# Matching the lattice parameter c of WAsI (P-6m2) to a target value through the pressure

Calculations with LDA in SIESTA are used to find the pressure at which WAsI (P-6m2) has a lattice parameter c of 12.68 Å, to within 0.01 Å. No settings other than 0, 1, 2 and 4 GPa were considered in the runs.

The first calculation, at 0 GPa, results in 12.74 Å.

It is known that pressure usually shortens the lattice parameters. As the current value is too high, 1 GPa is run next and gives 12.69 Å.

The target is thus met within the tolerance after two runs.